Searching crystals of space group Cm that contain phosphorus for a given bulk modulus

Using PET-MAD-S 1.6 calculations in UPET, one crystal at a time, we look among 10 crystals of space group Cm that contain phosphorus for a bulk modulus of 70.8 GPa, within 0.6 GPa.

Earlier calculations give the formation energy of each candidate, as listed in the table below.

```
candidate      formation energy (eV/atom)
Al3Ga3SbAs3P2                     −0.4789
AlIn4P5                           −0.4380
Al4In2SbAs3P2                     −0.4769
GaIn5P6                           −0.3877
Al4Ga3As6P                        −0.5511
In3SbAsP                          −0.3060
Al5InAs3P3                        −0.6068
In5As2P3                          −0.3741
Al6Sb3As2P                        −0.4036
In5SbAs3P                         −0.3348
```

For crystals of space group Cm that contain phosphorus, earlier results indicate that formation energy and bulk modulus mostly run against each other. A higher formation energy tends to mean a smaller value of bulk modulus, and we let this steer the search.

The first candidate is In5As2P3, and its bulk modulus comes out as 60.9 GPa.

We are below the target and therefore move to a lower formation energy. For Al4Ga3As6P, at −0.5511 eV/atom, we find 68.3 GPa.

Since the result is too low, we choose Al5InAs3P3, whose formation energy of −0.6068 eV/atom is lower. The calculation gives 70.5 GPa.

We have therefore found the crystal we were looking for, after three runs in total.